# Tuning the in-plane stress of TiB (Pnma) through the biaxial strain in the (001) plane

For TiB (Pnma), I determine with PET-MAD-S 1.6 calculations in UPET 0.3.1 the biaxial strain in the (001) plane at which the in-plane stress comes to 5.7 GPa within 0.8 GPa. Calculations were feasible at -2, -1, +1 and +2 % and at no other setting.

The initial run at −1 % gives a value of −4.3 GPa. At this point my result was too low. It is known that more stretching needs more tensile stress, so the next setting I chose was +1 %, and it yielded 4.0 GPa. The last step went in the right direction but not far enough, so I continue to +2 %. This gives 7.9 GPa. I end this search without a suitable setting. The target of 5.7 GPa falls between the results of the neighbouring settings +1 % and +2 %, and both lie outside the tolerance. The better of them is +1 %, giving 4.0 GPa. A straight-line estimate between them puts the target near +1.4 %.